In this example we wanted to know at which pressure the Fermi velocity of LaCdCuAu (F-43m) reached 4.66 ×10⁵ m/s, within 0.01 ×10⁵ m/s. We answered this with PBE calculations in FLEUR. The structures used here came from an earlier relaxation with PBEsol. We restricted ourselves to 0, 2, 4, 6 and 8 GPa, because no calculations could be carried out at any other setting.

We started at 0 GPa and got 4.55 ×10⁵ m/s. We had started at one end of the range, and the result there was already too low. Because no setting lay further out on that side, the search could only continue in the other direction. The next run used 4 GPa and returned 4.66 ×10⁵ m/s. That result fell within the tolerance of the target, and we ended the search after two runs.